Consider BN (zinc blende). Calculations with TPSS in VASP are used to find the share of B replaced by Al at which its density equals 3.23 g/cm³, to within 0.01 g/cm³. In this exercise the calculations can be carried out only at the settings 0, 25, 50, 75 and 100 %, so the answer must be chosen from among these values.

A first calculation at 0 % yields 3.46 g/cm³.

With the first setting taken from one end of the range, the value it gives is too high, and so the search can only continue in one direction. Moving on to 50 %, we obtain 3.35 g/cm³.

The value moved the right way, though not far enough. A run further on, at 75 %, gives 3.29 g/cm³.

Drawing a straight line through the last two results, we expect the target near 100 %. We therefore run at 100 %, the closest setting available, and obtain 3.22 g/cm³.

This falls within the tolerance, and with it the search ends after four runs in all.